## Tuning the effective hole mass of Zr3HfO8 (P1) through the biaxial strain in the (001) plane

For Zr3HfO8 (P1), the effective hole mass is to be brought to 1.784 mₑ, within 0.010 mₑ, by varying the biaxial strain in the (001) plane. Calculations with r2SCAN+rVV10 in VASP supply the values. The geometries come from an earlier relaxation with r2SCAN. Calculations are available only at -0.75, 0, +0.75 and +1.5 %.

Run one is made at 0 % and gives 1.902 mₑ. This is too high, and one run does not show which direction to take. A second run at -0.75 % gives 1.990 mₑ. By a linear estimate from the two most recent runs, the target lies at about +1.01 %. At +0.75 %, the nearest available setting, the result is 1.842 mₑ. A linear estimate from the last two results puts the target near +1.34 %. The closest setting available, +1.5 %, gives 1.784 mₑ. With the target at 1.784 mₑ, the result falls within the tolerance. The search therefore stops.